For SiGe3O8 (Pmmm), runs with MACE-MPA-0+D3(BJ) in MACE were used to locate the share of Ge replaced by Sn that gives a mean nearest-neighbour distance of 1.892 Å ± 0.005 Å. Calculations are available only at the following settings: 0, 33.3, 66.7 and 100 %.

Starting at 100 %, the value obtained is 1.957 Å. The search began at the end of the range of settings. That result exceeded the target, which leaves settings in only one direction. Accordingly, 66.7 % followed, with a result of 1.890 Å. This value lies within the tolerance of the target, and the search stops after two runs.